The aim is to find, among 9 crystals of space group I-4m2, a crystal whose maximum zone-centre phonon frequency without LO shift is 503.75 cm⁻¹ to within 10.00 cm⁻¹. Each candidate is calculated in turn with LDA using VASP. The table below lists the volume per atom for each candidate, taken from earlier calculations.

\begin{tabular}{lr}
\hline
candidate & volume per atom (Å³) \\
\hline
TaSi2C3 & 11.4 \\
Si5Ge & 20.2 \\
TiWO4 & 10.6 \\
ZrHfO4 & 13.7 \\
HfWO4 & 12.0 \\
HfGeO4 & 12.0 \\
Zn3Te2Se & 25.2 \\
LuTaSi2O8 & 10.6 \\
Si2Ge & 20.7 \\
\hline
\end{tabular}

Since earlier results for crystals of space group I-4m2 show that a larger volume per atom mostly comes with a lower maximum zone-centre phonon frequency without LO shift, that relation is used to decide which candidate to try. For the first candidate, TiWO4, the calculated maximum zone-centre phonon frequency without LO shift is 682.07 cm⁻¹. The result is too high, so a crystal whose volume per atom is larger comes next. That is ZrHfO4 (13.7 Å³), which gives 656.85 cm⁻¹. As the result lies above the target, the search continues with Si5Ge, where the volume per atom is larger at 20.2 Å³, and obtains 498.23 cm⁻¹. That matches the target of 503.75 cm⁻¹, and the search ends after three runs.